**Which biaxial strain in the (0001) plane gives FeCoSi4 (R-3m) the right mean nearest-neighbour distance**

At which biaxial strain in the (0001) plane does FeCoSi4 (R-3m) reach a mean nearest-neighbour distance of 2.2963 Å, within 0.0010 Å? We answer that by running PBEsol calculations in VASP 6.6.1. Keep in mind that the choices are -2.4, -1.2, 0, +1.2 and +2.4 %. We can't do a run at any other setting.

Our first run is at 0 %, and it comes out at 2.3063 Å. The value so far is too high, and we know that stretching a crystal usually moves its atoms apart. That points us to -2.4 %, which gives 2.2875 Å.

A straight line through the last two runs hits the target at about -1.3 %. The nearest setting we can use is -1.2 %, which gives 2.2960 Å. That's on target: -1.2 % gives 2.2960 Å, and it took three runs in total.